**The biaxial strain in the (0001) plane at which ReMoSeS3 (P3m1) attains a given volume per atom**

For ReMoSeS3 (P3m1), the aim is a volume per atom of 17.81 Å³, within 0.05 Å³, by adjusting the biaxial strain in the (0001) plane. Each run is calculated with PBE+D3(BJ) in VASP 6.6.1. No settings other than -1.5, 0, +1.5 and +3 % were accessible to the calculations.

The search starts at -1.5 %, which gives 17.21 Å³. It is known that stretching a crystal usually gives it more volume. As the current value is too low, the next run uses +1.5 % and gives 17.83 Å³.

The search thus ends after two runs, the target of 17.81 Å³ being met within the tolerance. An interpolation between the runs places exactly 17.81 Å³ at about +1.40 %.